Among 16 films with (11-20) faces, we want one whose net spin moment per atom comes to 1.7 μB, within 0.1 μB. Calculations run one candidate at a time with PBEsol in the unnamed plane-wave code. For each candidate, the mean nearest-neighbour distance from earlier calculations is as follows.

\begin{tabular}{lrrr}
\hline
candidate & crystal structure & film & mean nearest-neighbour distance (Å) \\
\hline
CrTe(11-20) & NiAs type & 4.0 Å & 2.66 \\
CoRu3Mo3(11-20) & R3m & 4.0 Å & 2.43 \\
CeNiAs(11-20) & P6\_3/mmc & 8.1 Å & 2.50 \\
CoW(11-20) & WC type & 5.4 Å & 2.45 \\
Hf2CrCN2(11-20) & P3m1 & 7.9 Å & 2.05 \\
CoCu2Ag(11-20) & P3m1 & 6.5 Å & 2.44 \\
BiFeO3(11-20) & R3c & 8.2 Å & 1.96 \\
Ni6Pt(11-20) & R-3m & 3.8 Å & 2.34 \\
HfVN2(11-20) & P-6m2 & 3.6 Å & 1.98 \\
FeNiCu(11-20) & P3m1 & 3.7 Å & 2.36 \\
CoNiPd(11-20) & P3m1 & 3.9 Å & 2.37 \\
EuAl2GaAs(11-20) & P3m1 & 4.2 Å & 2.62 \\
ZrCrCN(11-20) & P3m1 & 4.5 Å & 1.99 \\
EuZn2P2(11-20) & P-3m1 & 6.0 Å & 2.47 \\
LiGdSe2(11-20) & R-3m & 6.1 Å & 2.70 \\
CoCu2Ru(11-20) & P3m1 & 3.9 Å & 2.39 \\
\hline
\end{tabular}

For films with (11-20) faces, earlier calculations suggest that the mean nearest-neighbour distance and the net spin moment per atom tend to rise together: a larger mean nearest-neighbour distance mostly means a larger net spin moment per atom. That guides which candidate to try. We start with EuAl2GaAs(11-20), which gives a net spin moment per atom of 1.4 μB. Too low a value calls for a larger mean nearest-neighbour distance. The candidate LiGdSe2(11-20), with 2.70 Å, is calculated next and gives 1.8 μB. With that, the crystal we were after is found, after two runs.